Finding the share of Ti replaced by Al that gives Ti (hcp) a chosen density

Target: a density of 3.0 g/cm³ ± 0.1 g/cm³ for Ti (hcp). Setting varied: share of Ti replaced by Al. Method: EAM, run in LAMMPS 22 Jul 2025. Runs are possible only at the following settings: 0, 16.7, 83.3 and 100 %.

A first run at 0 % yields 4.5 g/cm³.

With the first run at the edge of the range already too high, the remaining candidates all lie on one side. The next is 83.3 %, with 3.0 g/cm³. That is within the tolerance. The search stops here, after two runs.